**Search over biaxial strain in the (001) plane for a set mean nearest-neighbour distance of Hf4CN3 (Cmmm)**

Question: at which biaxial strain in the (001) plane does the mean nearest-neighbour distance of Hf4CN3 (Cmmm) reach 2.2600 Å, within 0.0010 Å? Calculations with PBE in the unnamed plane-wave code are used to find out. We can set up runs at -1, -0.5, 0, +0.5 and +1 % and at no other setting.

At 0 % the result is 2.2766 Å. Current value too high. As stretching a crystal usually moves its atoms apart, -0.5 % is the setting to try now. It gives 2.2691 Å. On a linear estimate the target lies at about -1.11 %. The closest setting that can be run is -1 %: 2.2601 Å. Target reached, and the search ends after three runs.